Which of the crystals of four elements has the wanted effective electron mass

Among 9 crystals of four elements, we looked for one with an effective electron mass of 1.20 mₑ, within 0.03 mₑ. The effective electron mass was calculated with PW91 in SIESTA 5.4.2, candidate by candidate. The crystal structures had been relaxed with PBE before these calculations.

We started from earlier results. The table gives the minimum direct gap for each candidate.

| candidate | structure | minimum direct gap (eV) |
|---|---|---|
| Ge2SnTe2Se | Cm | 0.438 |
| BaHfAl2O6 | Imm2 | 3.871 |
| CaHfAl2O6 | Imm2 | 4.147 |
| BaZrAl2O6 | R32 | 3.072 |
| Sr3Zr2HfO9 | P-3m1 | 3.566 |
| SrHfAl2O6 | Imm2 | 4.053 |
| Zr4BiSb3O14 | R-3m | 2.075 |
| Zr2HfGe3O9 | P-3m1 | 2.019 |
| Fe2SnPbO6 | R3 | 0.649 |

For crystals of four elements, earlier data linked minimum direct gap and effective electron mass. A larger minimum direct gap mostly came with a larger effective electron mass. That guided which candidate we tried. A first calculation on Fe2SnPbO6 gave an effective electron mass of 0.99 mₑ. The value fell short, so we moved to a larger minimum direct gap. Zr2HfGe3O9, at 2.019 eV, gave 0.57 mₑ. Zr2HfGe3O9 moved the result away from the target, contrary to the rule. Other things besides minimum direct gap mattered. The search went on. Since the value falls short of the target, the next candidate was chosen with a larger minimum direct gap. This is SrHfAl2O6, at 4.053 eV, and the result was 1.18 mₑ. This crystal met the target of 1.20 mₑ. The search ended.